For Co3Ni2Pd5 (P3m1), we look for the pressure that gives a volume per atom of 12.940 Å³ within 0.020 Å³. The volume per atom is calculated with SevenNet-0, using SevenNet. The available settings are 0, 2.5, 5 and 7.5 GPa. Values between them cannot be run.

Starting at 0 GPa, the calculation gives 13.414 Å³. At this point the result is too high. It is known that pressure lowers the volume per atom. Applying this, the next setting is 5 GPa, and the run gives 13.087 Å³.

A linear estimate from the last two runs puts the target near 7.2 GPa. We use the closest available setting, 7.5 GPa. It gives 12.945 Å³. The result meets the target of 12.940 Å³ within the tolerance. The search stops here.

The table below lists all runs described above, in the order in which they were made.

| pressure (GPa) | volume per atom (Å³) |
|---|---|
| 0 | 13.414 |
| 5 | 13.087 |
| 7.5 | 12.945 |